The aim is to find the biaxial strain in the (0001) plane at which the mean nearest-neighbour distance of NbVC2 (P-6m2) reaches 2.0977 Å, within 0.0010 Å. This is determined by calculations with PBEsol in GPAW 26.7.0. Runs can be carried out at -3, -2, -1 and 0 % and at no other settings.

Starting at 0 % gave 2.1168 Å. As the result is too high and stretching a crystal usually moves its atoms apart, the search was moved accordingly. With -1 %, 2.1102 Å was obtained. A linear estimate from the last two results places the target near -2.9 %. The closest available setting is -3 %, which gave 2.0975 Å. The required value of 2.0977 Å is reproduced within the tolerance. No further settings were tried.